**Screening crystals that contain nitrogen by mean nearest-neighbour distance**

This search goes through 16 crystals that contain nitrogen for a mean nearest-neighbour distance of 2.1889 Å, within 0.0200 Å. PBEsol calculations in GPAW treat one candidate at a time.

The mean atomic mass of each candidate is already known:

| candidate | structure | mean atomic mass (u) |
|---|---|---|
| Cu4HN | P-43m | 44.87 |
| HfSi2GeSn2N8 | Pm | 46.91 |
| TaMoN2 | P4/mmm | 76.23 |
| WMoN2 | P4/mmm | 76.95 |
| K2SrNiN6O12 | Fm-3 | 22.75 |
| ScAlInN3 | P4mm | 38.13 |
| InBSbN | Pmm2 | 65.35 |
| VRuCN | P3m1 | 44.51 |
| TaVCN | R3m | 64.48 |
| HfMoN2 | P-6 | 75.61 |
| Nb2N | P-31m | 66.61 |
| NbVN2 | Pmma | 42.97 |
| HfMoN | P3m1 | 96.15 |
| Nb2CN | P4/mmm | 52.96 |
| Ti2SiCN2 | P3m1 | 27.31 |
| ZnCdNCl | R3m | 56.81 |

Earlier results for crystals that contain nitrogen show that those with a higher mean atomic mass mostly have a larger mean nearest-neighbour distance. This guides the choice of candidate.

VRuCN comes first. Its mean nearest-neighbour distance is 2.0436 Å. Below the target. ZnCdNCl has a higher mean atomic mass, 56.81 u, and gives 2.1795 Å. That matches 2.1889 Å within the tolerance. The search stops after two runs.